Which of 14 crystals of four elements has an effective electron mass of 0.684 mₑ, within 0.040 mₑ? We calculate effective electron mass for one candidate at a time, at the PBEsol level with VASP. The table below lists the band gap of each candidate, known from earlier calculations.

| candidate | band gap (eV) |
|---|---|
| NaZn2TlF6 (Pmm2) | 3.7 |
| LaLuAl2O6 (Fm-3m) | 3.2 |
| LaTaSn2O6 (R-3) | 2.3 |
| KTeCN (Pbcm) | 2.6 |
| CaZnC2O6 (R-3) | 4.0 |
| HfGe2SnO8 (Cmmm) | 1.8 |
| GaIn2Cu3O6 (P-3m1) | 0.4 |
| Mg3Hg3Se4S2 (Cm) | 0.4 |
| HfSi2SnO8 (Fmm2) | 3.5 |
| AlIn2As2P (Cm) | 0.6 |
| CsRbSnF6 (P-3m1) | 5.4 |
| Rb3KHg2O4 (Amm2) | 2.1 |
| Cs2YAgCl6 (Fm-3m) | 3.7 |
| Li2HSeCl (Imma) | 3.1 |

Among crystals of four elements, a larger band gap has mostly gone with a larger effective electron mass in earlier results. The choice of candidates follows this trend.

First in line is Cs2YAgCl6, with an effective electron mass of 0.368 mₑ.

Since the value is too low, CsRbSnF6 is tried next, having a larger band gap of 5.4 eV. It yields 0.660 mₑ.

Since this agrees with the target of 0.684 mₑ, the search ends with this crystal.